Among 13 films with (110) faces that contain oxygen, one with an ionisation energy of 4.752 eV is sought. The tolerance is 0.100 eV. Calculations run one by one with VASP and PBE.

Earlier calculations give the mean nearest-neighbour distance of each candidate. The table lists these values.

| candidate | crystal structure | film | mean nearest-neighbour distance (Å) |
|---|---|---|---|
| ZrSiO4(110) | I4_1/amd | 9.4 Å | 1.7298 |
| LaNO4(110) | I4_1/amd | 10.0 Å | 1.5696 |
| Al2O3(110) | C2/m | 5.7 Å | 1.7758 |
| Zn3SO2(110) | Cmc2_1 | 10.4 Å | 2.0274 |
| Na2HgO2(110) | I4/mmm | 9.8 Å | 2.1451 |
| CaO(110) | rock salt | 3.4 Å | 2.1658 |
| Y2Si2SeO6(110) | – | 11 Å, Se at the surface | 1.7872 |
| LaOF(110) | half-Heusler | 6.1 Å | 2.4176 |
| ZnO(110) | zinc blende | 4.9 Å | 1.9138 |
| ScPO4(110) | I4_1/amd | 4.7 Å | 1.6520 |
| ScAsO4(110) | I4_1/amd | 9.7 Å | 1.7913 |
| Ba2YTaO6(110) | Fm-3m | 6.0 Å | 2.1202 |
| Ba2CaMoO6(110) | Fm-3m | 6.0 Å | 2.1080 |

Earlier results for films with (110) faces that contain oxygen show a trend. Those with a larger mean nearest-neighbour distance mostly have a lower ionisation energy. This guides the choice of candidate.

The search starts with Al2O3(110). The result is 7.131 eV. The value is too high. The search moves to a larger mean nearest-neighbour distance. For CaO(110), with 2.1658 Å, the result is 3.822 eV. If the last two results are joined by a straight line, the target corresponds to a mean nearest-neighbour distance of roughly 2.0562 Å. Among those not yet calculated, Zn3SO2(110) (2.0274 Å) is nearest, and the result is 6.358 eV. The last two results, joined by a straight line, suggest a mean nearest-neighbour distance of about 2.1150 Å. Among those left, Ba2YTaO6(110) (2.1202 Å) is closest, and it gives 4.989 eV. The linear estimate from the last two results is a mean nearest-neighbour distance of roughly 2.1363 Å. Na2HgO2(110), with 2.1451 Å, is the closest of those left, and its result is 4.819 eV. With this result the search is complete after five runs. This crystal is the answer.